Which of 12 crystals of space group P6_3mc has an elastic constant C33 of 72.33 GPa, within 10.00 GPa? The search answers this by calculating one candidate at a time with MACE-MPA-0 in MACE 0.3.16.

The volume per atom of each candidate is known from earlier calculations. The table lists these values.

| candidate | volume per atom (Å³) |
|---|---|
| CrAlMoC | 12.16 |
| CaIn2SbP | 29.19 |
| MgZn2O3 | 12.33 |
| Ti2Cr2AlN3 | 10.42 |
| BaIn2SbP | 32.96 |
| Ti2AlN3 | 11.47 |
| Zn2HgS3 | 22.31 |
| NbCrAlC | 12.99 |
| SrMnS3 | 20.79 |
| LuPdGe | 19.16 |
| HfSiC2 | 13.46 |
| TaCrAlC | 12.97 |

The choice of candidates is guided by earlier results. For crystals of space group P6_3mc, those with a larger volume per atom mostly have a lower elastic constant C33.

1. The search starts with TaCrAlC. The result is 351.00 GPa.
2. This is above the target. The next crystal is BaIn2SbP, whose volume per atom of 32.96 Å³ is larger. It gives 56.49 GPa.
3. The straight line through the last two results points to a volume per atom of about 31.88 Å³. The next candidate is CaIn2SbP, at 29.19 Å³. Its value is 65.67 GPa.

The target of 72.33 GPa is reached within the tolerance. This crystal is the answer, found after three runs.